Among 13 crystals that contain silicon, one with a formation energy of -1.964 eV/atom within 0.100 eV/atom is sought. Candidates are calculated one after the other with PBEsol using CP2K 2026.2. Values of the mean nearest-neighbour distance, obtained in earlier calculations, are available for all candidates and are given below.

| candidate | structure | mean nearest-neighbour distance (Å) |
|---|---|---|
| Co2NiRuSi8 | C2/m | 2.31 |
| SnGeSiC | P3m1 | 2.20 |
| TiPtSi4 | Amm2 | 2.58 |
| TiSi2GeO8 | Imm2 | 1.80 |
| Si3Pb7 | R3m | 2.80 |
| NiPdSi | half-Heusler | 2.40 |
| TiSi3O8 | P3 | 1.64 |
| WSiO4 | I-4m2 | 1.82 |
| Si3Ge3Pb2C2 | R3m | 2.22 |
| Si2SnPbO8 | Pmmm | 1.86 |
| SiO2 | Fd-3m | 1.62 |
| Ba2SiGeO6 | P2_1 | 1.88 |
| HfSiO4 | Cmmm | 1.85 |

Among crystals that contain silicon, a larger mean nearest-neighbour distance has generally been found to accompany a higher formation energy in earlier results. The selection of candidates is guided accordingly. The search begins with TiSi3O8, for which the calculation gives -2.750 eV/atom. This value is too low, so a crystal with a larger mean nearest-neighbour distance is considered next: Si2SnPbO8, whose mean nearest-neighbour distance is 1.86 Å. It gives -1.770 eV/atom. A straight line through the last two results places the target at a mean nearest-neighbour distance of about 1.82 Å. Of the remaining candidates, WSiO4 comes nearest, with 1.82 Å, and it gives -2.005 eV/atom. The deviation from the target lies within the tolerance. This crystal is accordingly the one sought, found after three runs.